Which of the crystals of space group P-6m2 has the wanted mean nearest-neighbour distance

The task: among 9 crystals of space group P-6m2, find a crystal with a mean nearest-neighbour distance of 2.455 Å, within 0.030 Å. The unnamed code with r2SCAN+rVV10 calculates one candidate after another.

Each candidate comes with a known mean atomic mass, as listed below:

```
candidate  mean atomic mass (u)
ZnSnTe2                  109.82
Ga2NCl                    47.23
ZnSnN2                    53.03
YPbPI2                   116.18
TiNbS4                    44.84
ScAlN2                    24.99
CuRu5                     94.82
WMoSe2S2                  83.64
Pt4SiGe                  146.84
```

The choice follows a trend from earlier results for crystals of space group P-6m2: those with a higher mean atomic mass mostly have a larger mean nearest-neighbour distance.

We begin with ZnSnN2 and obtain 1.979 Å. The result lies below the target. We therefore turn to ZnSnTe2, whose mean atomic mass of 109.82 u is higher, and obtain 2.734 Å. Joining the last two results by a straight line, we expect the target at a mean atomic mass of about 88.83 u. WMoSe2S2, at 83.64 u, lies nearest and gives 2.467 Å. So the search ends here, with the crystal it looks for.